Which of the 12 crystals of four elements has a minimum direct gap of 1.81 eV, give or take 0.10 eV? I checked one candidate at a time with PBEsol calculations in VASP. For each candidate, the mean nearest-neighbour distance is known from previous calculations:

| candidate | structure | mean nearest-neighbour distance (Å) |
|---|---|---|
| SrZnSi2O6 | C2/c | 1.755 |
| Cd4Hg2SeS5 | P3m1 | 2.541 |
| GaAgHg2S4 | Pmn2_1 | 2.377 |
| Sc2Al3InN6 | P31m | 1.944 |
| HfTi2Pb3O9 | Cm | 2.022 |
| Y2Sc2GaN5 | C2/m | 2.185 |
| AlGaTlP3 | Imm2 | 2.406 |
| MgCu2GeSe4 | I-4 | 2.410 |
| Al4GaP4N | Imm2 | 2.187 |
| Y2ScIn3N6 | C2 | 2.302 |
| Al2GaBiAs2 | I-4m2 | 2.523 |
| ZrMn2GeO6 | R3 | 1.957 |

To choose, I relied on what earlier results show for crystals of four elements: where the mean nearest-neighbour distance is larger, the minimum direct gap is mostly smaller. I started with Cd4Hg2SeS5, which gave 0.17 eV. Too low, so I picked Al4GaP4N, whose mean nearest-neighbour distance of 2.187 Å is smaller. Its result was 0.55 eV. To bring the value up, I chose Sc2Al3InN6, with a smaller mean nearest-neighbour distance of 1.944 Å, and it gave 2.95 eV. A straight line through the last two results puts the target at a mean nearest-neighbour distance of about 2.059 Å. Of the candidates left, HfTi2Pb3O9 comes nearest (2.022 Å), and it gave 2.46 eV. A linear estimate from the last two results gives a mean nearest-neighbour distance of about 2.125 Å. The nearest candidate still left was Y2Sc2GaN5 (2.185 Å), which gave 1.19 eV. Unfortunately, the search ended without finding it. What the results and the search rule point to is a mean nearest-neighbour distance between 2.022 Å and 2.185 Å, and there is no untested candidate left in that range. The closest value was that of Y2Sc2GaN5, at 1.19 eV.